Problem: at which thickness of a film with (10-10) faces does the density of states near the Fermi level of Al6CuPt2 (P-3m1) reach 0.636 states/eV per atom, within 0.010 states/eV per atom? I answer this with PBE calculations in GPAW. For the calculations, I am limited to 3.6, 7.2, 10.8 and 14.3 Å.

My first calculation is at 7.2 Å, and the result is 0.442 states/eV per atom. Since the result is too low and a single run shows no direction, I add a run at 14.3 Å. It yields 0.410 states/eV per atom.

The direction was wrong, so my next run is at 3.6 Å, on the opposite side, giving 0.631 states/eV per atom. That is close enough to the target of 0.636 states/eV per atom, and I stop.